### Looking among crystals of three elements for one with a given minimum direct gap

To find a crystal among 15 crystals of three elements with a minimum direct gap of 0.90 eV (within 0.10 eV), I calculated candidates one at a time using LDA in SIESTA. The table below lists the formation energy of each candidate, as known from earlier calculations.

```
candidate        formation energy (eV/atom)
GaInO3 (R32)                          -2.03
SnPbO2 (P4mm)                         -1.44
NaCaP (P-62m)                         -0.89
MgCd2S3 (P3m1)                        -0.97
ScBiO3 (R3m)                          -2.70
Ge3SnTe4 (Cm)                         -0.15
HfSiC2 (P3m1)                         -0.11
Ga3AsP2 (I-4m2)                       -0.37
WMo2S6 (P-6m2)                        -1.23
Mg5ZnO6 (P-6m2)                       -2.91
AgBiO2 (C2/m)                         -0.89
ZnCd2Se3 (P3m1)                       -0.48
HfSn3O8 (P2/m)                        -2.55
AlIn4N5 (R3m)                         -0.57
Mg2PI (P3m1)                          -0.75
```

Going by earlier results for crystals of three elements, those with a higher formation energy mostly have a smaller minimum direct gap. This guides which one to try.

The first candidate is Mg2PI, and its minimum direct gap comes out as 1.19 eV.

With the last result too high, Ga3AsP2 follows (formation energy -0.37 eV/atom, which is higher), and it gives 1.35 eV.

Here Ga3AsP2 breaks the rule of thumb, moving away from the target, so more than formation energy matters. To bring the value down, HfSiC2 is next, as its formation energy is higher (-0.11 eV/atom). The result is 0.88 eV.

HfSiC2 meets the target with 0.88 eV, after three runs.